The aim is to identify the strain along [001] under uniaxial stress for which the uniaxial stress of Si (diamond) equals 1.3 GPa to within 0.2 GPa. This is addressed by calculations with SIESTA at the LDA level. Only the settings -2, -1, +1 and +2 % could be sampled in the runs.

The search is started at −2 %, which yields −2.4 GPa. The last value was found to be too low. This points to the side of +1 %, because more stretching needs more tensile stress, and a value of 1.2 GPa was obtained with that setting. This is within the tolerance of the target, 1.3 GPa, and the search was ended after two runs.